Calculations with PBEsol in VASP were used to find which of 10 crystals of space group P-6m2 has an electronic permittivity of 4.64, within 0.20. We calculated one candidate at a time. The following table reports, for each candidate, the minimum direct gap obtained in earlier calculations.

```
candidate   minimum direct gap (eV)
Na3BrCl2                        3.8
HfSiO4                          4.9
Li2Be2SbAs                      1.4
MgZnO2                          1.9
LuScAl2O6                       2.6
AlGaIn2O6                       2.1
K3IBr2                          3.5
Y2ScAlO6                        3.1
YGaIn2O6                        1.6
Mg2ScSe3F                       1.5
```

In earlier results for crystals of space group P-6m2, crystals whose minimum direct gap is larger mostly have a lower electronic permittivity. We rely on this trend when selecting candidates.

We started with Mg2ScSe3F, which gave 7.89.

The last result exceeded the target. We therefore moved to a larger minimum direct gap and calculated LuScAl2O6 (2.6 eV), obtaining 4.26.

Drawing a straight line through the last two results gives a minimum direct gap of about 2.5 eV for the target. We chose AlGaIn2O6, at 2.1 eV, and obtained 4.23.

For AlGaIn2O6, the result went in the wrong direction. The minimum direct gap alone therefore does not settle the outcome. To raise the result, the next candidate needed a smaller minimum direct gap. MgZnO2, with 1.9 eV, gave 3.92.

MgZnO2 did not follow the rule of thumb, since its result lay further from the target. The minimum direct gap is thus only a partial guide. Since the value was below the target, we chose a crystal with a smaller minimum direct gap. The choice was YGaIn2O6, at 1.6 eV, which gave 4.70.

It is therefore the crystal that was looked for. The search required five runs.